## Finding the biaxial strain in the (100) plane that gives Mg4ZnCdAs4 (Pm) a target volume per atom

The task is to find the biaxial strain in the (100) plane that gives Mg4ZnCdAs4 (Pm) a volume per atom of 20.211 Å³, to within 0.020 Å³. The runs use PBEsol in VASP 6.6.1. Calculations are available only at the following settings: -1.5, -1, -0.5 and 0 %.

At 0 %, the result is 20.590 Å³.
So far the result is too high. It is known that stretching a crystal usually gives it more volume. The search therefore continues with −1 % and obtains 20.338 Å³.
The last two runs, joined by a straight line, point to about −1.50 %. The run at −1.5 %, the nearest setting, gives 20.215 Å³.
The result is close enough to the target of 20.211 Å³, and the search stops here.